The question is this. At what biaxial strain in the (100) plane does the mean nearest-neighbour distance of Al3Co2CuW2 (Pmmm) reach 2.562 Å, within 0.001 Å? We answer it with PBE calculations in VASP 6.6.1. Runs are only possible at -1.5, -0.75, 0, +0.75 and +1.5 %.

Run one, at 0 %, returns 2.573 Å. That is too high. A second point is needed to see the trend. At +1.5 % the value is 2.562 Å. This meets the target of 2.562 Å. We stop here.